To determine the share of F replaced by H at which CaF2 (fluorite) attains a reflectance at 589 nm of 7.7 %, within 0.3 %, a series of PBEsol calculations was carried out in GPAW 26.7.0. Only the settings 0, 37.5, 50, 87.5 and 100 % can be examined, as the runs are restricted to these values.

Starting at 0 %, the calculation gives 4.5 %.

With the first run placed at one end of the range of settings and its result too low, the remaining candidates all lay on one side, and the following run, at 50 %, gave 7.8 %.

This is close enough to the target of 7.7 %, and the search ended after two runs.